We want to find the biaxial strain in the (110) plane at which PbTiO3 (P4mm) has a volume per atom of 14.352 Å³, give or take 0.050 Å³. To get there we run PBE calculations in Quantum ESPRESSO 7.5. The list of possible settings is short: -2, -1, 0, +1 and +2 %. Nothing outside that list can be run.

The first run is at 0 %, and it gives 14.003 Å³.

The value so far is too low. We know that stretching a crystal usually gives it more volume, so the next setting should be on the side this points to. That is +1 %, and it gives 14.226 Å³.

From the last two runs, a linear estimate says about +1.6 %. We go to +2 %, as close as we can get, and the result is 14.458 Å³.

No setting hits the target here. The neighbours +1 % and +2 % bracket 14.352 Å³, yet both miss by more than the tolerance. The nearest result comes from +2 %, at 14.458 Å³, and a straight line between the two puts the crossing near +1.5 %.